Using UPET 0.3.1 with PET-OMat-S, runs for Sc2GeTe2Se2 (I-4m2) at different values of biaxial strain in the (001) plane are made until the volume per atom comes within 0.1 Å³ of 25.6 Å³. Only -2, -1, 0, +1 and +2 % are available as settings for the runs.

At 0 %, the first calculation returns 26.5 Å³. Result too high at this point. It is known that stretching a crystal usually gives it more volume. Following that, −1 % was tried and gave 26.1 Å³. Fitting a straight line to the last pair of runs points to about −2.3 %. At −2 %, the nearest setting on offer, the result is 25.6 Å³. Close enough to 25.6 Å³. Done after three runs.

All runs described above are listed below in the order they were made.

| strain (%) | volume per atom (Å³) |
|---|---|
| 0 | 26.5 |
| −1 | 26.1 |
| −2 | 25.6 |